Objective: one of 17 crystals of four elements with a minimum direct gap of 1.4 eV, to within 0.1 eV. Method: PBE in VASP, one candidate per run. Input structures were relaxed with PBEsol in a separate step. For guidance, the already known mean atomic mass of the candidates is tabulated below.

```json
[
  {"candidate": "MgTa2SiO8 (P2)", "mean atomic mass (u)": 45.2},
  {"candidate": "AlTlAsP (P3m1)", "mean atomic mass (u)": 84.3},
  {"candidate": "LaSc3B4O12 (R32)", "mean atomic mass (u)": 25.5},
  {"candidate": "Sr3CaHF7 (Amm2)", "mean atomic mass (u)": 36.4},
  {"candidate": "LaYV2O8 (I-4m2)", "mean atomic mass (u)": 38.1},
  {"candidate": "MgZnCdO3 (Cm)", "mean atomic mass (u)": 41.7},
  {"candidate": "AlGaIn3P5 (Cm)", "mean atomic mass (u)": 59.6},
  {"candidate": "La2TiCdO6 (Fm-3m)", "mean atomic mass (u)": 53.4},
  {"candidate": "ZrHf2Ge3N8 (P1)", "mean atomic mass (u)": 55.6},
  {"candidate": "SrHf2PbO6 (P4/mmm)", "mean atomic mass (u)": 74.8},
  {"candidate": "ZrPbSeO2 (P4/mmm)", "mean atomic mass (u)": 81.9},
  {"candidate": "SrLuCuS3 (Cmcm)", "mean atomic mass (u)": 70.4},
  {"candidate": "HfSi4GeN8 (Pm)", "mean atomic mass (u)": 34.0},
  {"candidate": "RbTiCuN2 (P-4m2)", "mean atomic mass (u)": 45.0},
  {"candidate": "BaSc2ZrO6 (P4/mmm)", "mean atomic mass (u)": 41.4},
  {"candidate": "NaLaCd4P4 (P2/m)", "mean atomic mass (u)": 73.5},
  {"candidate": "SrGaSiH (P3m1)", "mean atomic mass (u)": 46.6}
]
```

Previous results for crystals of four elements establish a tendency for the minimum direct gap to be smaller where the mean atomic mass is higher. The search makes use of this.

The first candidate, AlTlAsP, gives a minimum direct gap of 0.2 eV. The result is too low. Next is a crystal with a lower mean atomic mass: SrLuCuS3, with 70.4 u. It gives 1.5 eV. As this result lies within tolerance of the target value, this crystal is the one sought.